How to find the share of P replaced by As that gives Al3In2P5 (Imm2) a wanted estimated Vickers hardness

At which share of P replaced by As does the estimated Vickers hardness of Al3In2P5 (Imm2) reach 4.95 GPa, within 0.05 GPa? We answer this with calculations using MACE-MPA-0 in MACE 0.3.16. Runs are available at 40, 60, 80 and 100 % and at no other settings.

A first calculation at 40 % yields 5.19 GPa.

The value from the first run, made at the end of the range, is too high. The remaining settings all lie on one side, so 60 % comes next. It yields 4.94 GPa.

We are now close enough to the target of 4.95 GPa, and the search is complete after two runs.